Among 12 crystals of four elements, one is sought whose minimum optical phonon frequency lies within 6.00 cm⁻¹ of 78.15 cm⁻¹. The minimum optical phonon frequency is obtained candidate by candidate from PBEsol calculations in the unnamed code.

Values of the bulk modulus from earlier calculations are given for each candidate in the table below.

```
candidate    structure  bulk modulus (GPa)
HfSiN2O             Cc              138.90
Ta2VWC2           P3m1              272.74
TaNbVN3            P-6              304.46
AlRuWC           P-6m2              259.69
ZrWTe2Se2         P2/m               34.75
Cu2B2SeS3           C2              120.97
Mg2Zn2CdS5       I-4m2               65.93
Al3Ga2InSb6       P3m1               50.41
K2NbRuO6         Fm-3m              192.43
TaNb2CN2          P3m1              326.54
AlGa2In3As6       P3m1               60.99
Ta2WMoC4          Amm2              344.23
```

For crystals of four elements, earlier calculations indicate that the minimum optical phonon frequency is mostly higher where the bulk modulus is higher. The selection of candidates follows this trend. K2NbRuO6 is taken first. Its minimum optical phonon frequency is 181.27 cm⁻¹. With the result above the target, ZrWTe2Se2 follows, having a bulk modulus of 34.75 GPa, which is lower. Its result is 72.72 cm⁻¹. The result falls within the tolerance of the target, so this is the crystal being sought.